Biaxial strain in the (001) plane as a means of setting the band gap of InCu7O4 (C2/m)

The aim here is to find the biaxial strain in the (001) plane for which InCu7O4 (C2/m) has a band gap of 0.45 eV, within 0.01 eV, using PBE calculations in VASP 6.6.1. The crystal structures had been relaxed with PBEsol before these calculations. Runs are limited to 0, +0.75, +1.5 and +2.25 %, and no intermediate settings are available.

A first calculation is made at 0 % and gives 0.33 eV. A value that is too low at the outermost setting leaves only one direction for the search. The next run therefore used +0.75 %, and the value obtained was 0.37 eV.

A straight line through the last two runs reaches the target at about +2.25 %. The nearest available setting is +2.25 %, which gives 0.45 eV. This lies within the tolerance, and the search is complete after three runs in total.